Ga5As2P3 (R3m): biaxial strain in the (0001) plane required for a target density

The biaxial strain in the (0001) plane is sought at which Ga5As2P3 (R3m) has a density of 4.55 g/cm³, within 0.01 g/cm³, using calculations with PBE in the unnamed code. No settings other than -1.2, 0, +1.2 and +2.4 % were accessible to the calculations.

The initial run at 0 % yields 4.47 g/cm³. It is known that stretching a crystal usually lowers its density. As the current value is too low, the next run uses −1.2 % and gives 4.56 g/cm³. This is close enough to the target, and two runs suffice. An interpolation between the runs places exactly 4.55 g/cm³ at about −1.07 %.